This search covers 8 crystals that contain tantalum. We seek a Debye temperature of 499.7 K within 10.0 K. Each candidate is calculated in turn with MACE-MPA-0 in MACE 0.3.16. The volume per atom of the candidates, from earlier calculations, is listed below.

```
candidate,structure,volume per atom (Å³)
Hf2TiTaN4,P2/m,10.94
Ti2TaNbC4,P4/mmm,10.74
TiTaNb2Co8,R3m,12.70
Ta2WB6,R-3m,9.12
TaNbMo2P4,Amm2,14.82
Ta5VN3,Cm,13.13
Ta3Pt,Pm-3n,17.08
Ta5Co11,P4mm,12.77
```

This trend holds for crystals that contain tantalum in earlier results: a larger volume per atom mostly means a lower Debye temperature. It guides the next choice.

For Ta5Co11, the first candidate, the Debye temperature is 355.6 K. Since this is too low, a crystal with a smaller volume per atom is taken next: Ti2TaNbC4, with a volume per atom of 10.74 Å³, which gives 762.3 K. A straight line gives about 12.05 Å³ for the volume per atom. Among the remaining crystals, TiTaNb2Co8 (12.70 Å³) is nearest. The result is 392.8 K. Below the target, the search moves to a smaller volume per atom and takes Hf2TiTaN4 (10.94 Å³). This gives 460.2 K. We report a negative result. Based on the data and the selection rule, the sought crystal should have a volume per atom from 10.74 Å³ to 10.94 Å³. The remaining candidates all lie outside this interval. Hf2TiTaN4 came closest, with 460.2 K.